At which number of layers does SnSe2 (CdI2 type) have a band gap of 1.03 eV? Tolerance 0.01 eV. Runs use r2SCAN+rVV10 in VASP 6.6.1. Before these runs, all structures were relaxed with PBE+D3(BJ). We can compute at 1, 2, 3 and 4 layers and at no other settings.

Started at 2 layers. Result: 0.92 eV. Too low. Probe at 3 layers to find the direction. It gives 0.90 eV.

Last step made it worse. Reversed to 1 layer. Value: 1.03 eV. Close enough to 1.03 eV. Search done after three runs.